**MgZn4S5 (R3m): pressure required for a given volume per atom**

Task: find the pressure that brings the volume per atom of MgZn4S5 (R3m) to 18.42 Å³ (tolerance 0.10 Å³). Method: LDA, program: VASP. Only the following settings are available for calculation: 0, 4, 8 and 16 GPa.

The first run, at 0 GPa, gives 19.27 Å³. The current result is too high. It is known that pressure lowers the volume per atom. The search therefore moves to 4 GPa, which yields 18.42 Å³. The deviation from the target 18.42 Å³ is within the tolerance. The search ends here.